## Matching a prescribed minimum direct gap within a set of crystals that contain fluorine

Which of 16 crystals that contain fluorine has a minimum direct gap of 2.52 eV, within 0.50 eV, is settled here by calculating the candidates one after another with G0W0@PBEsol in VASP. Before these calculations, all structures were relaxed with PBE. Listed below is the mean atomic mass of each candidate, which is already known.

| candidate | structure | mean atomic mass (u) |
|---|---|---|
| BaZnPF | P4/nmm | 63.2 |
| Ca2NF | P-3m1 | 28.3 |
| Al4N3F3 | C2 | 20.7 |
| BaZnNF | P4/nmm | 58.9 |
| SrPbF4 | R-3m | 61.8 |
| InF3 | ReO3 type | 43.0 |
| BaPbF4 | R-3m | 70.1 |
| BeF2 | P3_121 | 15.7 |
| AlF3 | ReO3 type | 21.0 |
| ScF3 | ReO3 type | 25.5 |
| CsRbSiF6 | F-43m | 40.1 |
| BaZnAsF | P4/nmm | 74.2 |
| CaF2 | rutile | 26.0 |
| TlAuSnF6 | P3m1 | 70.4 |
| LiPF6 | R-3 | 19.0 |
| SrF2 | fluorite | 41.9 |

Earlier results for crystals that contain fluorine show that those with a higher mean atomic mass mostly have a smaller minimum direct gap. This guides the choice among the candidates.

First, BeF2 is calculated, giving a minimum direct gap of 13.02 eV. Too high a result points to a higher mean atomic mass, and BaZnPF, at 63.2 u, is calculated next, yielding 1.19 eV. According to a linear estimate from the last two results, the target lies at a mean atomic mass of about 57.9 u. Among those left, BaZnNF is nearest (58.9 u) and gives 2.40 eV. The tolerance is satisfied, which identifies this crystal as the one the search was looking for.